**LiNbO3 (R3c): choice of share of Li replaced by Cu for a target gap between filled and empty levels**

At what share of Li replaced by Cu does the gap between filled and empty levels of LiNbO3 (R3c) reach 1.33 eV, within 0.09 eV? Calculations with PBEsol in the unnamed plane-wave code answer this. The settings that can be computed are 0, 7.14, 12.5 and 25 %.

The first run, at 7.14 %, gives 1.53 eV. The value is above the target. A second run at 0 % is needed to find the direction. It gives 3.50 eV. Wrong direction. The search switches to 12.5 %. There the value is 1.51 eV. The direction was right, the distance too short. A run at 25 % gives 1.28 eV. The result meets the target within the tolerance. No further runs are needed.